Finding the biaxial strain in the (001) plane at which CoNiSiGe (P2_1) reaches a given volume per atom

The task is to determine at which biaxial strain in the (001) plane the volume per atom of CoNiSiGe (P2_1) comes to 12.16 Å³ within 0.02 Å³. Each run is a PET-OMat-S calculation in UPET 0.3.1. We are restricted to the settings -2, -1, 0, +1 and +2 %, and no other runs can be performed.

At 0 %, the starting point, the result is 11.92 Å³. So far the value is too low. Since stretching a crystal usually gives it more volume, the next setting should lie on the side that corrects this, and we therefore try +1 %, which gives 12.04 Å³. Drawing a straight line through the last two results, we expect the target near +2.0 %. We therefore run at +2 %, the closest setting available, and obtain 12.17 Å³. Since this is close enough to the target of 12.16 Å³, no further runs are needed.